For GaSbTeSe2 (single layer), the share of Ga replaced by In is sought that brings the mean nearest-neighbour distance to 2.756 Å, within 0.003 Å, using PBEsol calculations in VASP. Calculations are available only at 0, 33.3, 66.7 and 100 %.

Starting at 66.7 %, the value is 2.779 Å. The value lies above the target. With one point the direction is unknown, so a second run follows at 0 %, giving 2.750 Å. With the target bracketed by 0 % and 66.7 %, the next setting is 33.3 %, which yields 2.763 Å. No available setting reaches 2.756 Å within tolerance. The target lies between the results for 0 % and 33.3 %, and 0 % is the closer, at 2.750 Å. A linear estimate places the target at about 15 %.